# Search among sheets that contain antimony for a set in-plane Young's modulus

The search covers 15 sheets that contain antimony, and ends when a candidate with an in-plane Young's modulus of 87.51 N/m, within 3.00 N/m, is found. Each PBE calculation is done in GPAW.

The mean nearest-neighbour distance of each candidate, known from earlier calculations, is listed below.

| candidate | mean nearest-neighbour distance (Å) |
|---|---|
| SnSb2Te4 | 3.07 |
| SnBiSbSe4 | 2.91 |
| BSb | 2.15 |
| ScSnSbSe4 | 2.81 |
| BiSbTeSe2 | 2.92 |
| GeSb2Se4 | 2.79 |
| Sb2Te2Se | 3.00 |
| GeSb2Te2Se2 | 2.87 |
| ScSbTeSe2 | 2.82 |
| BiSbI6 | 3.07 |
| PbSb2Te4 | 3.10 |
| GeSb2S4 | 2.66 |
| SbI3 | 3.06 |
| SnBiSbS4 | 2.79 |
| SnBiSbTe4 | 3.10 |

Among sheets that contain antimony, a larger mean nearest-neighbour distance has mostly gone with a lower in-plane Young's modulus in earlier results. The search uses this to pick the next candidate.

Starting with SbI3, the result is 10.85 N/m. Since this lies below the target, the next candidate is BSb, with a smaller mean nearest-neighbour distance of 2.15 Å. It gives 88.07 N/m. BSb meets the target with 88.07 N/m, after two runs.